### Which value of the biaxial strain in the (001) plane brings NiSiGe (half-Heusler) to the wanted strain normal to the plane

To see where the strain normal to the plane of NiSiGe (half-Heusler) comes to -1.7 % within 0.2 %, I varied the biaxial strain in the (001) plane and calculated each case with PBEsol in GPAW. Of all the settings, only -2, -1, +1 and +2 % are open to me for runs.

I began with +1 %, which gave -1.3 %.

The last result was too high, and since a crystal that is stretched in a plane usually gets thinner across it, +2 % was the sensible next setting. That run gave -2.4 %. I ended without a setting that works. +1 % and +2 % are adjacent settings whose results bracket -1.7 %, yet both miss the tolerance. +1 % comes closest at -1.3 %, and interpolating linearly puts the target near +1.4 %.